We look for a crystal with an effective electron mass of 0.200 mₑ, give or take 0.020 mₑ, among 8 crystals of space group P-6m2. The calculations use vdW-DF-cx in SIESTA 5.4.2 and are done for one candidate at a time. Before the search, we gather the minimum direct gap of each candidate from earlier calculations into a table.

| candidate | minimum direct gap (eV) |
|---|---|
| KCdHCO3 | 1.40 |
| BN | 4.20 |
| AlBAsN | 0.73 |
| GaBAsN | 0.76 |
| CdAgHCO3 | 2.15 |
| GaBN2 | 1.88 |
| Al2CuAgO4 | 1.93 |
| RbCdHCO3 | 1.10 |

Among crystals of space group P-6m2, a larger minimum direct gap mostly goes with a larger effective electron mass, according to earlier results. This helps us choose the next candidate.

Our first choice is RbCdHCO3, which gives 0.324 mₑ. This is too high, so we turn to a crystal with a smaller minimum direct gap: AlBAsN, with 0.73 eV. It gives 0.170 mₑ. The linear estimate from the last two results is a minimum direct gap of about 0.80 eV. We take GaBAsN, whose minimum direct gap of 0.76 eV is nearest, and obtain 0.187 mₑ. This is within the tolerance: GaBAsN gives 0.187 mₑ, and we stop after three runs.